For AlIn3O6 (R3), which biaxial strain in the (11-20) plane gives a density of 6.692 g/cm³, within 0.007 g/cm³? I find out by running r2SCAN calculations in VASP. You can choose among 0, +0.5, +1 and +1.5 %, since these are the settings at which runs can be done.

I begin with 0 %, which yields 6.711 g/cm³. The value so far is too high. Since stretching a crystal usually lowers its density, I know which side to search on, and I try +0.5 % next. It gives 6.674 g/cm³. Neither 0 % nor +0.5 % gives a result within the tolerance, although they are neighbours and 6.692 g/cm³ lies between their results. There is no setting in between to try. The closest is +0.5 %, at 6.674 g/cm³, and a straight line between the two results suggests about +0.26 %.